For MgSiN2 (P3m1), the thickness of a film with (11-20) faces is sought that gives an ionisation energy of 4.96 eV to within 0.02 eV. Each setting is evaluated with PBE in GPAW. Because the runs were restricted to 4.7, 6.2, 7.8 and 9.3 Å, intermediate settings are not considered here.

The search begins at 4.7 Å, where the result is 5.12 eV. Because the opening run at the extreme end of the range already produced a value above the target, the search could move in one direction only. At 7.8 Å the result was 4.80 eV.

Since the results at 4.7 Å and 7.8 Å bracket the target, 6.2 Å, which lies between them, is tried next and yields 4.97 eV. Since the target of 4.96 eV is met within the tolerance, the search stops here.